**On the strain along [111] under uniaxial stress required for a prescribed volume per atom of Al3Co (Cu3Au type)**

This study seeks the strain along [111] under uniaxial stress that brings the volume per atom of Al3Co (Cu3Au type) to 13.729 Å³, within 0.020 Å³, by means of MEAM calculations with LAMMPS. Runs could be performed exclusively at -3, -1.5, 0, +1.5 and +3 %, and no intermediate settings were considered.

An initial calculation at 0 % yields 13.811 Å³. The current value is too high. As stretching a crystal usually gives it more volume, the appropriate next setting is −3 %, for which the calculation returned 13.639 Å³.

The straight line through the preceding two runs meets the target at roughly −1.4 %. At the nearest available setting, −1.5 %, the result is 13.717 Å³. This falls within the tolerance, and the search is accordingly concluded.